Among 8 crystals that contain bismuth, we look for one whose Young's modulus is 67 GPa, to within 4 GPa. Each candidate is calculated separately with PBEsol, using VASP 6.6.1. The table below summarizes the mean nearest-neighbour distance of each candidate, taken from earlier calculations.

```
candidate        structure  mean nearest-neighbour distance (Å)
K3Bi                 Fm-3m                                 3.70
Bi3Sb                   Pm                                 3.02
AlFeBi2O6               R3                                 2.00
MgTlBi              P4/nmm                                 3.09
AlBBiAs                R3m                                 2.25
K5Sr2Bi3            I4/mmm                                 3.57
MgPdBi        half-Heusler                                 2.78
Ba2BiSbCl2O4          Amm2                                 2.44
```

In earlier results for crystals that contain bismuth, crystals whose mean nearest-neighbour distance is larger mostly have a Young's modulus that is lower. This gives us a reasonable order in which to try the candidates. For K5Sr2Bi3, the first crystal we calculate, the Young's modulus is 23 GPa. That lies below the target, so we look for a smaller mean nearest-neighbour distance. The choice is MgTlBi, whose mean nearest-neighbour distance is 3.09 Å, and the result is 28 GPa. This is too low, so we turn to a crystal with a smaller mean nearest-neighbour distance: Ba2BiSbCl2O4, whose mean nearest-neighbour distance is 2.44 Å. It gives 58 GPa. A linear estimate gives a mean nearest-neighbour distance of about 2.25 Å. Among the remaining candidates, AlBBiAs comes closest at 2.25 Å. It gives 114 GPa. So the search ends without a match. Taking the results so far together with the rule that guided the search, the crystal we want should have a mean nearest-neighbour distance between 2.25 Å and 2.44 Å, yet none of the candidates we have not tried falls in that range. The closest we came was Ba2BiSbCl2O4, at 58 GPa.